This memo records a search for the pressure at which SrO (rock salt) has a density of 5.28 g/cm³, within 0.03 g/cm³, using PBE in the unnamed plane-wave code. The accessible settings are limited to -2, -1, 0, 0.3, 0.7, 1.5, 3, 5, 7.5 and 10 GPa.

A first calculation at 0 GPa returns 4.91 g/cm³. Status: too low. Because pressure raises the density, the search moves to 0.3 GPa, which yields 4.93 g/cm³. A straight line through the last two runs reaches the target at about 5.55 GPa. The nearest available setting is 5 GPa, which gives 5.17 g/cm³. From a straight line through the two latest results, the target falls at roughly 7.15 GPa. The closest available setting is 7.5 GPa. It yields 5.29 g/cm³. The result meets the target of 5.28 g/cm³ within tolerance. The search ends after four runs.